The band gap of crystals that contain magnesium: a search for a given value

Which of 10 crystals that contain magnesium has a band gap of 2.407 eV, within 0.100 eV, is examined here with PBEsol in VASP, the band gap being calculated for one candidate at a time. For each candidate, the formation energy obtained in earlier calculations is given in the table below.

```
candidate       structure  formation energy (eV/atom)
MgZn6HgS8            P3m1                       -0.79
MgSn3O4                Pm                       -1.55
Mg4H3F5              Imm2                       -2.29
Mg2SiSnSb4            I-4                       -0.05
CeMg2         cubic Laves                        0.09
Mg3HgS4             P-4m2                       -1.10
MgZn3Se2S2             Cm                       -0.85
Mg6SnSb              Amm2                       -0.11
Mg3Zn2Cd4Se9           Cm                       -0.80
MgCo3O4              Amm2                       -1.11
```

Earlier results indicate that, within crystals that contain magnesium, the band gap mostly falls as the formation energy rises: those with a higher formation energy have a smaller band gap. The search was directed on this basis.

1. The search is begun with MgCo3O4, giving 0.000 eV.
2. To raise the result, a crystal with a lower formation energy is selected: Mg4H3F5 (-2.29 eV/atom). Its calculation yields 4.971 eV.
3. The last two results, joined by a straight line, indicate a formation energy of approximately -1.68 eV/atom. The candidate closest to this, MgSn3O4 (-1.55 eV/atom), gives 0.906 eV.

After three runs, the search was concluded without a match. A formation energy between -2.29 eV/atom and -1.55 eV/atom is indicated for the sought crystal by the guiding rule and the data collected, but no untried candidate lies within that range. The nearest result was that of MgSn3O4, 0.906 eV.